Finding the share of Bi replaced by Ga at which Bi3SbTe6 (single layer) attains a chosen lattice parameter b

I sought the share of Bi replaced by Ga at which the lattice parameter b of Bi3SbTe6 (single layer) reaches 6.8941 Å within 0.0300 Å, using MACE-MPA-0+D3(BJ) calculations in MACE. Calculations can be carried out only at the following settings: 0, 33.3, 66.7 and 100 %.

I started the search at 33.3 %, which gave 7.4006 Å.

The result is too high, but one point cannot show the direction of change, so I added a run at 66.7 %. This gave 7.2893 Å.

The result approached the target but did not reach it. Going on to 100 % gave 6.9113 Å.

This lies within the tolerance around the target of 6.8941 Å, so I ended the search after three runs.

The runs discussed so far are summarised below, in the order in which I made them.

```
share replaced (%)   b (Å)
33.3                7.4006
66.7                7.2893
100                 6.9113
```